We search for the biaxial strain in the (0001) plane that brings the electronic permittivity of NaTaN2 (R-3m) to 9.177 within 0.020, using PBEsol in VASP. Runs are available at 0, +1.5, +3 and +4.5 % and at no other setting.

At 0 %, the first calculation yields 8.992. Because the first run sits at an extreme setting and falls short of the target, every remaining candidate lies on one side of it. The next run uses +3 % and yields 9.169. That meets the target of 9.177 within the tolerance, and the search stops after two runs.